The question addressed here was at which pressure the mean nearest-neighbour distance of AlInO3 (C2/m) would equal 1.840 Å to within 0.001 Å. It was answered with SevenNet-l3i5+D3(BJ) calculations in SevenNet. The grid of settings comprised 0, 2, 4 and 6 GPa only.

The search began at 0 GPa, where the value was 1.846 Å. The value obtained so far was too high. Since pressure usually brings the atoms closer together, the next run used 2 GPa, which gave 1.840 Å. This lay close enough to the target of 1.840 Å, and the search stopped after two runs.